At which biaxial strain in the (001) plane does Mn6PtRuN2 (P4/mmm) attain a volume per atom of 11.09 Å³, within 0.02 Å³? The question was addressed by a series of MACE-MPA-0 calculations in MACE. No settings other than -1.5, -0.75, 0, +0.75 and +1.5 % are accessible in the calculations.

The first setting tested was 0 %, giving 11.20 Å³.
It is known that stretching a crystal usually gives it more volume. Because the current value is too high, -0.75 % was chosen next, and it yielded 11.09 Å³.
With this result inside the tolerance, the search was concluded after two runs.